Using PBE in VASP 6.6.1, we go through 11 films that contain iron one at a time, looking for a density of states near the Fermi level of 0.23 states/eV per atom within 0.03 states/eV per atom.

From earlier calculations we already know the mean nearest-neighbour distance of each candidate:

| candidate | crystal structure | film | mean nearest-neighbour distance (Å) |
|---|---|---|---|
| FeNi6Pt(111) | – | 8 Å, Fe at the surface | 2.50 |
| FeSbO4(110) | I4_1md | 4.7 Å | 1.92 |
| Fe2NiRu(110) | P4/mmm | 6.3 Å | 2.47 |
| FeCoMo(001) | – | 12 Å, Mo at the surface | 2.45 |
| FeCoB2(010) | Amm2 | 7.2 Å | 1.94 |
| FeSe(10-10) | wurtzite | 13.5 Å | 2.38 |
| FeNi3B2(110) | Fmm2 | 3.6 Å | 1.94 |
| FePd3(111) | Cu3Au type | 4.5 Å | 2.58 |
| FeSb(11-20) | NiAs type | 8.0 Å | 2.56 |
| ZnAl3FeNi3(110) | P4mm | 6.2 Å | 2.45 |
| AlFe(110) | CsCl type | 16.3 Å | 2.47 |

Among films that contain iron, a larger mean nearest-neighbour distance mostly goes with a higher density of states near the Fermi level, according to earlier results. That helps us pick the next candidate.

We begin with FeCoMo(001), which gives 1.14 states/eV per atom. The value is too high. Going to a smaller mean nearest-neighbour distance, the next candidate is FeSbO4(110) at 1.92 Å, giving 0.21 states/eV per atom. So this is the crystal we wanted, and the search ends here.